# Crystals with the Heusler structure: selection by lattice parameter a

Which of 13 crystals with the Heusler structure has a lattice parameter a of 6.04 Å, within 0.03 Å? Candidates are run in turn with PBE in GPAW. The mean atomic mass is already known for all candidates and is listed as follows.

\begin{tabular}{lr}
\hline
candidate & mean atomic mass (u) \\
\hline
RbNaAu2 & 125.6 \\
TiMnCo2 & 55.2 \\
MnGaCo2 & 60.6 \\
Mn2CdHg & 105.7 \\
AlCu2Ru & 63.8 \\
AlNi2Ge & 54.2 \\
MgInNi2 & 64.1 \\
Ni2RuSn & 84.3 \\
LiCrRu2 & 65.3 \\
Ti2FeCo & 52.6 \\
TaAgIr2 & 168.3 \\
Ru2SiAs & 76.3 \\
Li2CuBi & 71.6 \\
\hline
\end{tabular}

For crystals with the Heusler structure, earlier results link a higher mean atomic mass to a mostly larger lattice parameter a. The next candidate is chosen on that basis. Run 1: AlNi2Ge, 5.83 Å. The result is too low. LiCrRu2, with a higher mean atomic mass (65.3 u), follows and gives 5.83 Å. This is too low, so a crystal with a higher mean atomic mass is next: Ru2SiAs, with 76.3 u. It gives 6.03 Å. That matches the target of 6.04 Å, so this crystal is the one sought. The search is complete after three runs.